The search covers 16 crystals that contain selenium, with a density of 6.302 g/cm³, within 0.100 g/cm³, as the aim. One candidate at a time is calculated with r2SCAN in VASP. The candidates and their known mean atomic mass are these:

| candidate | structure | mean atomic mass (u) |
|---|---|---|
| Mg4PbSe2S3 | I4mm | 56 |
| CdSnSe | Cmme | 103 |
| GaAuHg2Se3S | Cm | 117 |
| In4Cu2AsPSe4 | C222 | 84 |
| Pb2SeS | P4/mmm | 131 |
| Ag2HgSiTe3Se | Cm | 113 |
| Sn6Te3Se2S | C2/m | 107 |
| Pb4Se3S | P-6m2 | 137 |
| Ca3SnSe4 | Pm-3m | 69 |
| Sn2Pb2Te3Se | Pmmm | 139 |
| Ca2MgSe3 | Immm | 57 |
| LiNbSe3 | Imm2 | 67 |
| AlCd2AgSe4 | Amm2 | 84 |
| CdHgTeSe | P222_1 | 130 |
| Zn6Te2Se3S | P3m1 | 76 |
| Zr3HfSe8 | Cmmm | 90 |

Earlier results for crystals that contain selenium show that those with a higher mean atomic mass mostly have a higher density. The choice of candidate follows this rule. The first candidate is In4Cu2AsPSe4, with a density of 5.484 g/cm³. Since the result is too low, CdSnSe is taken next, with its higher mean atomic mass of 103 u. It gives 6.534 g/cm³. Too high. Moving to a lower mean atomic mass, the next candidate is Zr3HfSe8 (90 u), which gives 6.368 g/cm³. The crystal sought is thus found, its value meeting the target of 6.302 g/cm³ within the tolerance.